### Value of strain along [110] under uniaxial stress giving a required minimum direct gap for BaSr2Sn3O9 (P4/mmm)

The minimum direct gap of BaSr2Sn3O9 (P4/mmm) is to reach 1.590 eV, within 0.010 eV, by choice of the strain along [110] under uniaxial stress. Runs use PBEsol in VASP 6.6.1. Calculations can be run at 0, +0.8, +1.6 and +2.4 % only.

A first run at 0 % yields 1.867 eV. Run one, at the limit of the range, gave too high a value, which leaves the settings on one side. Of these, +1.6 % is next and yields 1.689 eV. By a straight line through the last two runs, the target lies near +2.49 %. At +2.4 %, the nearest available setting, the result is 1.590 eV. This meets the target within the tolerance. The search ends after three runs.